Among 9 films that contain titanium, the task is to find one with a density of states near the Fermi level of 0.556 states/eV per atom, within 0.030 states/eV per atom. Candidates were run with r2SCAN in VASP, one by one.

Below, each candidate is listed with its mean nearest-neighbour distance as found in earlier calculations.

\begin{tabular}{lrrr}
\hline
candidate & crystal structure & film & mean nearest-neighbour distance (Å) \\
\hline
TiAlN2(11-20) & R-3m & 8.7 Å & 1.9923 \\
TiMoC(100) & I-4m2 & 8.5 Å & 2.0406 \\
ZrTiCN(110) & P4/mmm & 4.5 Å & 2.1256 \\
TiSi(001) & Pnma & 5.0 Å & 2.4588 \\
TiTaSi2(11-20) & R-3m & 3.6 Å & 2.4403 \\
Ti2Mo3(100) & C2/m & 6.3 Å & 2.5782 \\
HfTiCN(110) & P4/mmm & 11.0 Å & 2.1355 \\
TiTaSi4(110) & F222 & 6.2 Å & 2.4372 \\
TiWO4(100) & Pmn2\_1 & 4.3 Å & 1.8382 \\
\hline
\end{tabular}

Among films that contain titanium, a larger mean nearest-neighbour distance has mostly gone with a higher density of states near the Fermi level in earlier results, and the search uses this.

The search begins with HfTiCN(110), which gives 0.234 states/eV per atom.

That is too low, so a crystal with a larger mean nearest-neighbour distance comes next: TiTaSi2(11-20), with a mean nearest-neighbour distance of 2.4403 Å. It gives 0.559 states/eV per atom.

That matches the target of 0.556 states/eV per atom, and the search ends with this crystal.